### Screening crystals of space group R-3c for one particular volume per atom

Which of 14 crystals of space group R-3c has a volume per atom of 21.16 Å³, within 0.40 Å³? The volume per atom is calculated with PBE in CP2K, one candidate at a time.

The following table lists the known mean atomic mass of each candidate:

```
candidate  mean atomic mass (u)
Mg4PdO6                      27
Sr3ZnPtO6                    56
Ag3BS3                       62
InF3                         43
Al5Cu                        33
TaAl5                        53
Ga2S3                        47
LiNbSe3                      67
LuBO3                        47
Ti2O3                        29
Al2O3                        20
TiBiO3                       61
ZnWO3                        59
Sr3MgPtO6                    53
```

In earlier results for crystals of space group R-3c, those with a higher mean atomic mass mostly had a larger volume per atom. This rule shapes which candidate comes next.

1. First up is Sr3MgPtO6, with a result of 14.17 Å³.
2. The result is too low. The next pick is LiNbSe3, with a higher mean atomic mass of 67 u. It returns 23.16 Å³.
3. Following a straight line through the last two points leads to a mean atomic mass of about 64 u. Among the remaining crystals, Ag3BS3 is closest, at 62 u. It yields 21.10 Å³.

It lies within the tolerance, so this is the crystal that was sought. The search took three runs.